Adjusting biaxial strain in the (100) plane to reach a chosen in-plane stress in Si3Ge3N8 (Pm)

Which biaxial strain in the (100) plane brings the in-plane stress of Si3Ge3N8 (Pm) to -5.41 GPa, within 0.60 GPa? Calculations with PET-OMat-S, done in UPET, settle this. Only the settings -1.5, -0.75, +0.75 and +1.5 % can be computed.

The search starts at -0.75 %. The result is -2.86 GPa. The value so far is too high. Since more stretching needs more tensile stress, the next setting is -1.5 %. It gives -5.80 GPa. The target -5.41 GPa is met within the tolerance. The search ends here. Interpolating between runs, the setting for exactly -5.41 GPa is about -1.401 %.